Using biaxial strain in the (0001) plane to adjust the minimum optical phonon frequency of Ag2PbAsI (P3m1)

Calculations with PBEsol in GPAW 26.7.0 are used to answer one question: at which biaxial strain in the (0001) plane does Ag2PbAsI (P3m1) reach a minimum optical phonon frequency of 33 cm⁻¹, within 1 cm⁻¹? The available settings are limited to -1.5, -0.75, 0, +0.75 and +1.5 %. Other settings cannot be computed.

At 0 %, the starting point, the value comes out as 30 cm⁻¹. That is too low. One run does not show which way to go, so a second run follows at -1.5 %. It gives 36 cm⁻¹. Drawing a straight line through the last two results, we expect the target near -0.75 %. We run at -0.75 %, the closest setting available, and obtain 33 cm⁻¹. This is within the tolerance of the target, so the search ends after three runs.